Screening crystals of four elements by effective hole mass

The question here is which of 11 crystals of four elements has an effective hole mass of 0.29 mₑ, within 0.02 mₑ. We calculate the effective hole mass for one candidate at a time, using r2SCAN+D3(BJ) in VASP. Before these calculations, the structures were relaxed with a different method, r2SCAN.

For each candidate, the band gap from earlier calculations is listed here.

```json
[
  {"candidate": "Cu2HgSiTe4", "structure": "Aem2", "band gap (eV)": 0.357},
  {"candidate": "MgZn2CdO4", "structure": "Pm", "band gap (eV)": 1.194},
  {"candidate": "Cd4TeSe2S", "structure": "Pmm2", "band gap (eV)": 0.825},
  {"candidate": "Cd3HgSe2S2", "structure": "Pmm2", "band gap (eV)": 0.716},
  {"candidate": "AlGaIn4As6", "structure": "Cm", "band gap (eV)": 0.455},
  {"candidate": "Al2Ga3InAs6", "structure": "Pm", "band gap (eV)": 1.034},
  {"candidate": "Al5SbAs3P", "structure": "Cm", "band gap (eV)": 1.134},
  {"candidate": "Zn3HgSe2S2", "structure": "Pmm2", "band gap (eV)": 1.131},
  {"candidate": "CsRbGe2Br6", "structure": "Pm", "band gap (eV)": 3.545},
  {"candidate": "Hg2Ge2N3Cl3", "structure": "R3", "band gap (eV)": 0.569},
  {"candidate": "Cu2HgSiTe4", "structure": "Ama2", "band gap (eV)": 0.296}
]
```

Earlier results for crystals of four elements show that those with a larger band gap mostly also have a larger effective hole mass. We used this to guide the choice of candidates.

For Al5SbAs3P, the first candidate, the calculated effective hole mass is 0.35 mₑ. Since the value is too high, the next choice is Al2Ga3InAs6, with a smaller band gap of 1.034 eV. Its result is 0.16 mₑ. Since the value is too low, the next choice is Zn3HgSe2S2, with a larger band gap of 1.131 eV. Its result is 0.29 mₑ. That matches the target of 0.29 mₑ, and the search stops after three runs.